## Tuning the maximum zone-centre phonon frequency without LO shift of GaSb (zinc blende) through the biaxial strain in the (001) plane

I wanted to find the biaxial strain in the (001) plane at which GaSb (zinc blende) has a maximum zone-centre phonon frequency without LO shift of 225.38 cm⁻¹ (tolerance 0.90 cm⁻¹), so I ran GPAW with PBEsol at several settings. Any run I do has to be at one of -1, 0, +1 and +2 %, as no other settings are possible.

Starting at 0 %, I got a value of 222.89 cm⁻¹.

Since the value was too low and one run says nothing about the direction, I checked -1 % too and found 227.42 cm⁻¹. I could not find a setting within the tolerance. The target, 225.38 cm⁻¹, lies between what I got for -1 % and for 0 %, which are next to each other in the list. -1 % is closer, with 227.42 cm⁻¹, and linear interpolation suggests the target would be reached near -0.5 %.